Selecting from crystals that contain gallium by mean nearest-neighbour distance

The question is which of 12 crystals that contain gallium reaches a mean nearest-neighbour distance of 2.335 Å, with a tolerance of 0.020 Å. r2SCAN+rVV10+SOC calculations in the unnamed code test one candidate at a time. The mean atomic mass of each candidate is already known:

| candidate | structure | mean atomic mass (u) |
|---|---|---|
| AlGa2N3 | Imm2 | 34.74 |
| GaInSb2 | P-4m2 | 107.02 |
| GaCuTe2 | I-42d | 97.12 |
| GaInP2 | P-4m2 | 61.62 |
| Ga3InS4 | P3m1 | 56.53 |
| GaCuTeS | Cc | 73.23 |
| GaInAs2 | P-4m2 | 83.60 |
| GaInAg2 | P4/mmm | 100.07 |
| LiMg2GaS4 | I-42m | 31.69 |
| KMg2GaS4 | I-42m | 35.71 |
| La2GaIn | P4/mmm | 115.59 |
| Ga2Cu2Te3S | C2 | 85.17 |

Earlier results for crystals that contain gallium link mean atomic mass and mean nearest-neighbour distance: where the mean atomic mass is higher, the mean nearest-neighbour distance is mostly larger. This rule guides the search. The first calculation, for GaInAs2, gives 2.507 Å. The result is too high. Next is GaCuTeS, whose mean atomic mass is lower at 73.23 u, and it gives 2.361 Å. A straight line through the last two results puts the target at a mean atomic mass of about 71.38 u. Of those left, GaInP2 comes nearest (61.62 u), and it gives 2.417 Å. With GaInP2, the result moves away from the target despite its mean atomic mass. The rule of thumb is only a guide, and the search continues. Since the value is too high, Ga3InS4 follows, with its lower mean atomic mass of 56.53 u. The result is 2.380 Å. That lies above the target. Choosing a lower mean atomic mass leads to KMg2GaS4, at 35.71 u, which gives 2.415 Å. KMg2GaS4 goes the wrong way, which shows that mean atomic mass is not all that matters. The search continues from here. Since the value is too high, LiMg2GaS4 follows, with its lower mean atomic mass of 31.69 u. The result is 2.342 Å. Its result matches the target of 2.335 Å within the tolerance, and the search stops after six runs.